Which of 10 crystals that contain zirconium has a mean nearest-neighbour distance of 2.10 Å, within 0.04 Å? The mean nearest-neighbour distance is calculated with PBEsol in VASP, one candidate at a time. For every candidate, the mean atomic mass is already known:

| candidate | structure | mean atomic mass (u) |
|---|---|---|
| BaSrZrHfO6 | P4_2/mmc | 59 |
| BaZrIn6 | P4/mmm | 115 |
| ZrSiN2O | Cm | 33 |
| ZrTaNbGa9 | Cm | 83 |
| BaZrPI | R3m | 97 |
| ZrHf2W3N6 | P3 | 90 |
| ZrGeO4 | C2/m | 38 |
| ZrTi2N | Cmmm | 50 |
| BaZrPt4 | F-43m | 168 |
| ZrTiSi2O8 | Immm | 27 |

Earlier results for crystals that contain zirconium show a pattern. Those with a higher mean atomic mass mostly have a larger mean nearest-neighbour distance. That helps steer the search. Starting with BaZrPt4, we get 2.86 Å. This is above the target. A candidate with a lower mean atomic mass should help, and BaZrPI has one, at 97 u. Its result is 2.83 Å. That is too high, so the next candidate should have a lower mean atomic mass. The choice is ZrSiN2O, whose mean atomic mass is 33 u. It gives 1.78 Å. By a linear estimate, the target sits at a mean atomic mass of about 53 u. The best match left is ZrTi2N, whose mean atomic mass is 50 u. The calculation gives 2.10 Å. With 2.10 Å, ZrTi2N is the crystal we were looking for. It took four runs to find it.